Finding the biaxial strain in the (001) plane that gives InBN2 (P-4m2) the wanted band gap

Using HSE06@PBE in GPAW 26.7.0, I searched for the biaxial strain in the (001) plane at which the band gap of InBN2 (P-4m2) equals 1.874 eV, within a tolerance of 0.004 eV. For the structures themselves, I relied on an earlier relaxation with PBEsol. Please keep in mind that the runs are restricted to -3, -2, -1 and 0 %.

At 0 %, the first calculation gave 1.961 eV.
With the extreme setting of the first run giving too high a result, every remaining candidate lay on a single side of it. Of these, -2 % was tried next, and the calculation returned 1.914 eV.
A linear estimate based on the last two runs gives about -3.7 %, so I took the nearest available setting, -3 %. It gave 1.876 eV.
As this is within the tolerance, no further runs were needed. The search took three runs in total.